**Matching a target density of states near the Fermi level within sheets that contain tantalum**

Using rev-vdW-DF2 in VASP 6.6.1, we calculate the density of states near the Fermi level of 9 sheets that contain tantalum one by one until one comes within 0.010 states/eV per atom of 0.515 states/eV per atom. For each candidate, the mean nearest-neighbour distance is already known from earlier calculations:

| candidate | form | mean nearest-neighbour distance (Å) |
|---|---|---|
| TaMoSe2S2 | 3 layers | 2.48 |
| Ta2Te | single layer | 2.88 |
| TaMoS4 | 2 layers | 2.43 |
| HfTaTe4 | 4 layers | 2.83 |
| TaWMo2S8 | 2 layers | 2.41 |
| TaSnSe2S2 | 2 layers | 2.53 |
| Ta2PdS6 | 2 layers | 2.41 |
| TaSnSe4 | 2 layers | 2.61 |
| TaSnSeS3 | 2 layers | 2.49 |

Earlier results for sheets that contain tantalum show that those with a larger mean nearest-neighbour distance mostly have a higher density of states near the Fermi level. We use that to pick the next candidate.

1. The first candidate is Ta2PdS6, and its density of states near the Fermi level comes out as 0.152 states/eV per atom.
2. The result is below the target, so we move to a larger mean nearest-neighbour distance and try HfTaTe4, at 2.83 Å. It gives 0.510 states/eV per atom.

So this crystal matches within the tolerance, and the search stops here.